**Identifying one of the crystals that contain sulfur with a specified minimum direct gap**

The task is to find which of 10 crystals that contain sulfur has a minimum direct gap of 0.834 eV, within 0.040 eV. The minimum direct gap is calculated for one candidate at a time with rev-vdW-DF2 in VASP 6.6.1.

Earlier calculations provide the mean nearest-neighbour distance for every candidate, as given in the following table.

| candidate | structure | mean nearest-neighbour distance (Å) |
|---|---|---|
| BePb4Se4S | I4mm | 2.633 |
| Au2C2SN2O | Pm | 1.457 |
| MgSnP2S6 | C2 | 2.194 |
| In2Ge2S5 | P-3m1 | 2.624 |
| Mo4Te2Se3S3 | P3m1 | 2.524 |
| GaInS2 | P3m1 | 2.451 |
| WMoS4 | Cc | 2.411 |
| RuS2 | Pa-3 | 2.266 |
| AlGePS | P3m1 | 2.342 |
| Al8Se7S | Pm | 2.440 |

Earlier results for crystals that contain sulfur show that those with a larger mean nearest-neighbour distance mostly have a smaller minimum direct gap. This trend guides the choice of candidates here.

The first calculation, for MgSnP2S6, yielded 2.070 eV. The result exceeds the target. The next candidate is therefore BePb4Se4S, whose mean nearest-neighbour distance is larger at 2.633 Å. Its result was 0.752 eV. A linear estimate from the last two results placed the target at a mean nearest-neighbour distance of about 2.606 Å. The nearest candidate left was In2Ge2S5 (2.624 Å), which gave 0.776 eV. Too low. Following the rule of thumb, Mo4Te2Se3S3 was chosen next for its smaller mean nearest-neighbour distance of 2.524 Å, and it gave 0.799 eV. The result matches the target of 0.834 eV, so this is the crystal that was looked for. The search took four runs.